Among 14 crystals that contain sodium, we look for a minimum direct gap of 1.206 eV. Anything within 0.200 eV will do. The minimum direct gap comes from LAK calculations in VASP, done for one candidate after another. All structures had already been relaxed with r2SCAN. The calculations here used those structures.

The table below lists the mean atomic mass of each candidate. These values are already known.

```
candidate           mean atomic mass (u)
NaHf2BiO6 (Fm-3m)                     68
NaBiTe2 (Fdd2)                       122
NaBiO3 (R-3c)                         56
RbNaF2 (P4/mmm)                       37
NaAgO (I4/mmm)                        49
Na3In2CoO6 (C2/m)                     38
NaBiO3 (C2/m)                         56
NaScHf2O6 (Amm2)                      52
NaLaHfPbO6 (F-43m)                    64
NaCNO (R3m)                           16
NaNbO3 (P4/mbm)                       33
NaP3H2O9 (P-1)                        17
NaAs3H2O9 (P-1)                       26
NaInSe2 (R-3m)                        74
```

For crystals that contain sodium, past results show a trend. When the mean atomic mass is higher, the minimum direct gap is mostly smaller. We let this guide the search.

We start with RbNaF2. The result is 5.463 eV.

Too high, so the next pick has a higher mean atomic mass. That is NaBiTe2, at 122 u, and it comes out at 1.298 eV.

So this is the crystal that matches the target of 1.206 eV. The search ends.